We looked for the pressure that brings the change in volume per atom of MgTe (P6_3/mmc) to −7.6 %, with a tolerance of 0.5 %, using LDA in VASP 6.6.1. Our choice was restricted to the settings we could actually run, which were 2, 4, 6 and 8 GPa.

The run at 2 GPa comes out at −4.3 %. The value from the first run, at the extreme setting, was too high. With only one direction left to go, we moved on to 6 GPa. This run gave −10.8 %. Drawing a straight line through the last two results puts the target near 4.0 GPa, so we ran the closest available setting, 4 GPa, and got −7.8 %. This is close enough to −7.6 %, and we are done after three runs.

The table below lists all the runs described above, in the order in which they were made.

```
pressure (GPa)	change in volume (%)
2	-4.3
6	-10.8
4	-7.8
```